### Screening crystals of 5 elements for a target band gap

Among 14 crystals of 5 elements, I am looking for one with a band gap of 4.7 eV, within 0.2 eV. I calculate the band gap one candidate at a time with rSCAN in GPAW 26.7.0. The crystal structures used here had already been relaxed with r2SCAN before I ran these calculations.

The following table lists the known mean atomic mass for each candidate.

```json
[
  {"candidate": "NaHfTiBiO6", "structure": "F-43m", "mean atomic mass (u)": 55.4},
  {"candidate": "Zr2Hf4SiGeO16", "structure": "P-4m2", "mean atomic mass (u)": 52.2},
  {"candidate": "CaZrHfPbO6", "structure": "F-43m", "mean atomic mass (u)": 61.3},
  {"candidate": "LiLaCdSbAs", "structure": "Pmmm", "mean atomic mass (u)": 91.0},
  {"candidate": "RbSrCO3F", "structure": "P-6m2", "mean atomic mass (u)": 36.0},
  {"candidate": "ZnCu2GeTe2Se2", "structure": "P1", "mean atomic mass (u)": 84.8},
  {"candidate": "CsRbPdBr5Cl", "structure": "Imm2", "mean atomic mass (u)": 84.4},
  {"candidate": "Ga2InSbAsP", "structure": "Cm", "mean atomic mass (u)": 80.3},
  {"candidate": "CsRbPdBr5F", "structure": "Imm2", "mean atomic mass (u)": 82.6},
  {"candidate": "BaCaZrHfO6", "structure": "F-43m", "mean atomic mass (u)": 54.3},
  {"candidate": "Cs4Ca4SbAs2P", "structure": "I4mm", "mean atomic mass (u)": 82.9},
  {"candidate": "YSc2AlInN5", "structure": "Imm2", "mean atomic mass (u)": 39.1},
  {"candidate": "CoNi2PdSi2Ge2", "structure": "Pmm2", "mean atomic mass (u)": 60.5},
  {"candidate": "Ga4BiSbAsP", "structure": "Cm", "mean atomic mass (u)": 89.4}
]
```

Earlier results for crystals of 5 elements show that those with a higher mean atomic mass mostly have a smaller band gap, and I used this to guide my choice.

I started with CaZrHfPbO6. Its band gap comes out as 3.6 eV. Since the result is too low, I moved to BaCaZrHfO6, whose mean atomic mass is lower at 54.3 u. The result is 4.0 eV. From a linear estimate over the last two runs, the mean atomic mass should be about 42.0 u. The closest remaining candidate is YSc2AlInN5 at 39.1 u, which gives 1.2 eV. The rule of thumb failed for YSc2AlInN5, whose result moved away from the target. The mean atomic mass alone does not settle it, so the search continues. Since the result is too low, I moved to RbSrCO3F, whose mean atomic mass is lower at 36.0 u. The result is 4.8 eV. I therefore ended the search here, since this is the crystal I set out to find.